Choosing the biaxial strain in the (0001) plane at which Zn3AlInO6 (R3m) attains a required density

We want the biaxial strain in the (0001) plane at which Zn3AlInO6 (R3m) has a density of 5.77 g/cm³, within 0.01 g/cm³. To find it, runs are made with PBEsol in VASP. Runs are possible at -1, -0.5, 0, +0.5 and +1 % and at no other settings.

The first run, at 0 %, gives 5.70 g/cm³. The value so far is too low. Since stretching a crystal usually lowers its density, the next setting to try is -1 %, which gives 5.77 g/cm³. This is within the tolerance of the target, and the search is complete.